**Choosing among crystals that contain tantalum by effective hole mass**

This example searches among 10 crystals that contain tantalum. The goal is an effective hole mass of 1.9 mₑ, within 0.1 mₑ. Each run calculates one candidate with PBEsol in Quantum ESPRESSO. We already know the band gap of every candidate from earlier calculations. The values are as follows.

\begin{tabular}{lr}
\hline
candidate & band gap (eV) \\
\hline
TaFeSb (half-Heusler) & 0.860 \\
LiTaTe2 (P6\_3/mmc) & 0.512 \\
TaCu3SeS3 (R3m) & 1.768 \\
Ta2O5 (C2/c) & 3.142 \\
Ba3TaGa3Si2O14 (P321) & 3.887 \\
TaVP2O10 (Amm2) & 1.895 \\
MgTaNbO6 (P-42\_1m) & 2.448 \\
LiLaTa2O7 (I-4m2) & 2.253 \\
LiTaO3 (R-3c) & 3.293 \\
CsLiTa2O6 (R3m) & 2.704 \\
\hline
\end{tabular}

For crystals that contain tantalum, earlier results link the two properties: a larger band gap mostly comes with a larger effective hole mass. This tells us which candidate to try. Start with TaCu3SeS3. Its effective hole mass is 0.7 mₑ. This is too low. So we pick a crystal with a larger band gap: Ta2O5, with 3.142 eV. It gives 3.9 mₑ. The last two results define a straight line. On it, the target falls at a band gap of about 2.283 eV. LiLaTa2O7 comes closest, with 2.253 eV, and gives 1.5 mₑ. By a linear estimate, the target needs a band gap of about 2.401 eV. The nearest crystal left is MgTaNbO6, with 2.448 eV. Its value is 2.0 mₑ. So this is the crystal we wanted. The search took four runs.